We wanted to find the biaxial strain in the (11-20) plane at which Zr3Al3C5 (P6_3/mmc) had a volume per atom of 11.658 Å³, give or take 0.030 Å³. For that we ran PET-OMat-S in UPET 0.3.1. Only the settings -3.6, -2.4, -1.2 and 0 % are admissible for the calculations.

To begin with we ran at 0 %, and the result was 12.286 Å³. Since stretching a crystal usually gives it more volume, and our value was too high, we went to −1.2 % next. It came out at 12.072 Å³. Joining the last two results with a straight line pointed to about −3.5 % for the target. The run at −3.6 %, the nearest available setting, gave 11.659 Å³. So −3.6 % did it, with 11.659 Å³.